The aim is to find the biaxial strain in the (010) plane at which LiC (Immm) has a minimum direct gap of 4.60 eV, to within 0.01 eV. Calculations use HSE06@PBE in GPAW. Relaxation of the structures was done earlier with PBEsol, not with the method used here. Calculations can be done at 0, +1, +2 and +3 % only.

At 0 %, the first run gives 4.53 eV.

The first run used a setting at one end of the range. Its result was too low. Only settings on one side remain, so the next run uses +1 %. It gives 4.60 eV. This lies within the tolerance. The search stops here, after two runs.